At which biaxial strain in the (0001) plane does the maximum zone-centre phonon frequency without LO shift of V2C (CdI2 type) equal 680 cm⁻¹, within 1 cm⁻¹? The question is answered by PBEsol calculations in GPAW. Runs are restricted to the settings 0, +0.75, +1.5 and +2.25 %.

The search begins at +2.25 %, where the result is 672 cm⁻¹.
The value from the first run was too low, and that run already used an extreme setting. So the search can only go one way. +0.75 % comes next and gives 690 cm⁻¹.
A linear estimate from the last two runs places the target near +1.58 %. The closest available setting is +1.5 %, which gives 681 cm⁻¹.
This satisfies the tolerance. In total the search comprised three runs.